ZrTi3O8 (Pm): biaxial strain in the (001) plane required for a given mean nearest-neighbour distance

Task: find the biaxial strain in the (001) plane that brings the mean nearest-neighbour distance of ZrTi3O8 (Pm) to 1.853 Å (tolerance 0.001 Å). Method: PBEsol, program: GPAW. Only the following settings are available for calculation: -2.4, -1.6, -0.8 and 0 %.

Starting at 0 % gives 1.857 Å. The last result is too high, and stretching a crystal usually moves its atoms apart. Accordingly, -0.8 % is tried next. It yields 1.854 Å. The result lies within the tolerance, and the search stops here, after two runs.